## Which of the crystals of space group P3m1 has the wanted density

Among 12 crystals of space group P3m1, which one has a density of 4.1 g/cm³, within 0.1 g/cm³? To answer this, we calculate the density with r2SCAN+rVV10 in the unnamed plane-wave code, one candidate after another. The mean atomic mass requires no new calculation. The table shows it for every candidate.

```json
[
  {"candidate": "In2AsP", "mean atomic mass (u)": 84},
  {"candidate": "CdPbI4", "mean atomic mass (u)": 138},
  {"candidate": "SnSeS", "mean atomic mass (u)": 77},
  {"candidate": "AlB5As2N4", "mean atomic mass (u)": 24},
  {"candidate": "ScGe2SbTe5", "mean atomic mass (u)": 106},
  {"candidate": "InGeBi3Te7", "mean atomic mass (u)": 142},
  {"candidate": "Sn4SeS7", "mean atomic mass (u)": 65},
  {"candidate": "GePbCO", "mean atomic mass (u)": 77},
  {"candidate": "AlBSeC", "mean atomic mass (u)": 32},
  {"candidate": "Y2Bi2NCl", "mean atomic mass (u)": 108},
  {"candidate": "AlBCS", "mean atomic mass (u)": 20},
  {"candidate": "Ti2MnSe2S4", "mean atomic mass (u)": 49}
]
```

We draw on earlier results for crystals of space group P3m1. In these, a higher mean atomic mass usually comes with a higher density. The search is guided accordingly.

The first candidate is In2AsP. Its density comes out as 5.2 g/cm³.

This is too high. The next candidate should have a lower mean atomic mass. We take Ti2MnSe2S4, with a mean atomic mass of 49 u. It gives 4.1 g/cm³.

This is the crystal we were looking for.